The aim is to find the biaxial strain in the (010) plane at which AlGaCd3SnO8 (Cm) has an in-plane stress of 4.25 GPa to within 0.40 GPa, using PBE in VASP 6.6.1. Only -2, -1, +1 and +2 % can be used as settings for the runs.

At +1 % the result is 2.19 GPa.

Because more stretching needs more tensile stress, a result that is too low calls for a move towards +2 %. That run gives 4.40 GPa.

That is within the tolerance of the target, so the search stops here.

Interpolated between the runs, +1.93 % would give 4.25 GPa exactly.